Which biaxial strain in the (001) plane gives La2Sc2SiSn (I4mm) a volume per atom of 27.55 Å³? A deviation of up to 0.03 Å³ is accepted. The volume per atom is calculated with PBE in CP2K. Calculations can be done for -0.5, 0, +0.5 and +1 % and for no other setting.

The first run, at 0 %, gives 27.76 Å³.

Current value: too high. Because stretching a crystal usually gives it more volume, we move to -0.5 %. Result: 27.57 Å³.

Close enough to the target of 27.55 Å³. The search ends after two runs.